Aim: find the share of Te replaced by Se at which IrTe2 (C2/m) has a mean nearest-neighbour distance of 2.683 Å, within 0.010 Å. The runs use PBE in CP2K. The set-up allows 0, 16.7, 50, 83.3 and 100 % only, so any answer has to come from one of these.

First run at 83.3 %: 2.523 Å. That is too low, and one run does not show which way to go, so a second run is made at 50 %. It gives 2.574 Å. The value moved towards the target without reaching it, so we go further, to 16.7 %, and get 2.636 Å. Going the right way, though not yet far enough. At 0 % the result is 2.679 Å. That is near enough to 2.683 Å. Search finished after four runs.